### Using the biaxial strain in the (0001) plane to reach a target in-plane stress for GaAlP2 (P3m1)

The task: find the biaxial strain in the (0001) plane at which GaAlP2 (P3m1) has an in-plane stress of -4.023 GPa, give or take 0.400 GPa. Calculations with PET-MAD-S 1.6, run in UPET 0.3.1, will answer it. You cannot pick any value you like here. Runs are possible at -2, -1, +1 and +2 %, and at no other settings.

The first calculation, at +2 %, gives 3.566 GPa. So far the value is too high. Since more stretching needs more tensile stress, the next setting should lie on the side this points to, so we try +1 %. It gives 1.838 GPa. A straight line through the last two runs reaches the target at about -2.4 %. The nearest available setting is -2 %, which gives -4.077 GPa. Here the result matches the target of -4.023 GPa within the tolerance, and the search ends.